For Fe4Ni3Pt (Cmmm), the strain along [010] under uniaxial stress that gives a density of 10.20 g/cm³ within 0.01 g/cm³ is determined with PBE, using the unnamed code. The available settings are limited to -1, 0, +1 and +2 %.

A first run is made at 0 % and gives 10.24 g/cm³. Because stretching a crystal usually lowers its density, and the value so far is too high, the search was moved to +1 %. A value of 10.20 g/cm³ was found. The target of 10.20 g/cm³ is thereby met within the tolerance. No further runs are needed.